Using the unnamed code with r2SCAN, I searched for the biaxial strain in the (001) plane at which the mean nearest-neighbour distance of Na2CO3 (C2/m) comes to 1.663 Å, within 0.001 Å. Calculations were possible at -1.5, 0, +1.5 and +3 %, and at no other settings.

Starting point +3 %, result 1.667 Å. The value so far is too high. Since stretching a crystal usually moves its atoms apart, the next run goes to 0 %, which gives 1.663 Å. That meets the target of 1.663 Å within the tolerance. The search is finished.